The aim is to find the pressure at which the band gap of Ga4SbAsP2 (I-4) reaches 0.803 eV, to within 0.007 eV. Calculations with PBEsol in VASP 6.6.1 are used for this. Runs can be performed only at 0, 1.5, 3 and 4.5 GPa.

At 0 GPa, the first result is 0.685 eV. An extreme setting was tried first and gave too low a value. The remaining options all lie on one side, so 1.5 GPa comes next: 0.760 eV.

Drawing a straight line through the last two results gives about 2.4 GPa, so the next run is at 3 GPa, the nearest setting. It gives 0.807 eV. The result is close enough to the target, and no further runs are needed.